For AuBr (P4_2/ncm), the aim was to find the number of layers at which the electron affinity came to 3.97 eV, to within 0.02 eV. This was done by calculations with LDA, using VASP. The atomic positions and cells had been relaxed with PBE+D3(BJ) before the present calculations were made. Only the settings 1, 2, 3 and 5 layers were open to calculation.

The first run, at 5 layers, gave 4.11 eV. The first run used the extreme setting at one end of the available range, and its value was already too high. Only settings on one side of it could therefore bring the value down, and the next run used 3 layers, which gave 4.05 eV.

The change had been in the right direction but too small. A run further on, at 1 layer, gave 3.69 eV. The target was bracketed by the runs at 1 layer and 3 layers. A run at 2 layers, which lay between them, gave 3.96 eV. It fell within the tolerance, so the search stopped at this point.